Co3NiSi8 (R-3m): lattice parameter c controlled by pressure

A series of PBE calculations with CP2K 2026.2 was used to identify the pressure at which the lattice parameter c of Co3NiSi8 (R-3m) comes to 36.42 Å, within 0.10 Å. Calculations are available only at the following settings: 0, 5, 10 and 20 GPa.

At 0 GPa, the calculation gives 37.28 Å. It is known that pressure usually shortens the lattice parameters. As the value so far was too high, the search moved to 10 GPa, where the result was 36.63 Å. The last step went in the right direction but not far enough, so the next run was made further on, at 20 GPa. It gives 36.11 Å. Although the target of 36.42 Å is bracketed by the results at the adjacent settings 10 GPa and 20 GPa, neither result lies within the tolerance. Of the two, 10 GPa comes closest, giving 36.63 Å. Interpolating linearly between them places the target near 14.0 GPa.

The following table gathers the runs described above, arranged in the order in which they were made.

| pressure (GPa) | c (Å) |
|---|---|
| 0 | 37.28 |
| 10 | 36.63 |
| 20 | 36.11 |